**Determination of the share of In replaced by Ga that sets the mean nearest-neighbour distance of InSb (zinc blende)**

For InSb (zinc blende), the share of In replaced by Ga is varied until the mean nearest-neighbour distance equals 2.661 Å within 0.004 Å. Each run uses PBEsol in the unnamed plane-wave code. Only the settings 0, 37.5, 62.5, 87.5 and 100 % are accessible to the calculations.

The first run, at 37.5 %, gives 2.715 Å. Too high. A second run at 87.5 % is needed to see which way the value moves. It gives 2.659 Å. With this result inside the tolerance of the target, the search is complete. Between the runs, the interpolated setting for exactly 2.661 Å is about 85.7 %.